# Screening crystals that contain germanium for a given effective hole mass

The task is to find, among 13 crystals that contain germanium, one with an effective hole mass within 0.03 mₑ of 0.62 mₑ. Each candidate requires a separate rev-vdW-DF2 calculation in Quantum ESPRESSO. The band gap of each candidate is known from earlier calculations and is listed below.

```
candidate    structure  band gap (eV)
Ge4Te2SeS       P2_1/m          0.378
Ge4Te3Se        Pmc2_1          0.487
GeSnTeS            R3m          0.367
ScGe2BiTe5        P3m1          0.603
BaGeBr4         P4/nmm          2.287
Ge2Sb2Te4S         R3m          0.340
Ge4SeS3             Pm          0.955
GeSnO2          Pmc2_1          0.764
Ge5Sn3TeSe7         Pm          0.554
Ge7SnSe6S2          Pm          0.603
Ge5O6           P2_1/c          2.138
Ge4TeSe2S           Cm          0.621
MgHf2GeO6           R3          3.052
```

Earlier results for crystals that contain germanium show that those with a larger band gap mostly have a larger effective hole mass. This guides the choice of the next candidate. Run 1: Ge4TeSe2S, 0.42 mₑ. Since the value lies below the target, GeSnO2 is chosen for its larger band gap of 0.764 eV. It yields 0.61 mₑ. The tolerance is met, and this crystal is the one looked for. The search took two runs.